## Choosing the biaxial strain in the (010) plane at which AlGaO3 (C2/m) attains a required volume per atom

At which biaxial strain in the (010) plane does the volume per atom of AlGaO3 (C2/m) reach 10.39 Å³, to within 0.03 Å³? Calculations with MACE-MPA-0+D3(BJ) in MACE are used to find out. A run may be requested at 0, +1.2, +2.4 and +3.6 %, but not at any other setting.

The search starts at 0 %. The result there is 10.21 Å³. So far the result is too low. Given that stretching a crystal usually gives it more volume, the setting on the side indicated is +2.4 %, and it yields 10.56 Å³. Drawing a straight line through the last two results, we expect the target at about +1.2 %. The nearest setting we can use is +1.2 %. It gives 10.38 Å³. The value lies inside the tolerance, so the search finishes with three runs.